A crystal with a wanted band gap among crystals of space group I4/mmm

Using GPAW 26.7.0 and HSE06@PBE, the band gap of 13 crystals of space group I4/mmm is calculated candidate by candidate until one reaches 3.208 eV within 0.200 eV. These values were computed on structures relaxed beforehand with PBEsol. The mean atomic mass of each candidate is already known and listed below.

| candidate | mean atomic mass (u) |
|---|---|
| Rb2CaH4 | 30.7 |
| Na2MgF4 | 20.9 |
| K2MgF4 | 25.5 |
| K2HgO2 | 62.2 |
| BaC2 | 53.8 |
| Ba2HfO4 | 73.9 |
| K2MgH4 | 15.2 |
| Sr2ZrO4 | 47.2 |
| Ca4Sb2O | 60.0 |
| Rb2SnBr2Cl4 | 65.7 |
| KAgO | 54.3 |
| K2Na2I2O | 56.3 |
| Rb2MgF4 | 38.7 |

Earlier results for crystals of space group I4/mmm show that those with a higher mean atomic mass mostly have a smaller band gap. This guides the choice of the next candidate.

Starting with K2MgF4, the calculation gives a band gap of 8.881 eV. To bring the value down, Rb2SnBr2Cl4 is calculated (mean atomic mass 65.7 u, higher): 3.084 eV. This is the crystal we were looking for, so the search ends.